Screening crystals that contain platinum by band gap

Calculations with r2SCAN+D3(BJ) in VASP search 13 crystals that contain platinum for a band gap of 1.61 eV, within 0.05 eV, one candidate at a time. For each candidate, earlier calculations already provide the mean nearest-neighbour distance. The following table summarises these values.

```
candidate	mean nearest-neighbour distance (Å)
PtSb2 (P-3m1)	2.6810
Pt2SeS3 (P-3m1)	2.4064
ZrPt2S6 (P-31m)	2.4204
Zr4HfPtS12 (C2/m)	2.4970
Pt2TeS3 (P-3m1)	2.4368
PtSe (R-3m)	2.4366
PtSe2 (CdI2 type)	2.5139
PtO2 (CdI2 type)	2.0341
NbPtSe4 (P2/m)	2.5451
Pt3SnS8 (P-3m1)	2.4060
ZrPtSe2S2 (P3m1)	2.5212
PtSnSe4 (P-3m1)	2.6103
HfPt3Se5S3 (Pm)	2.4598
```

Among crystals that contain platinum, a larger mean nearest-neighbour distance mostly goes with a smaller band gap, as earlier results show. The search uses this to pick candidates.

We begin with NbPtSe4 and obtain 0.00 eV. That is too low, so the next candidate has a smaller mean nearest-neighbour distance: PtO2, at 2.0341 Å. It gives 1.59 eV. This matches the target of 1.61 eV, and the search stops after two runs.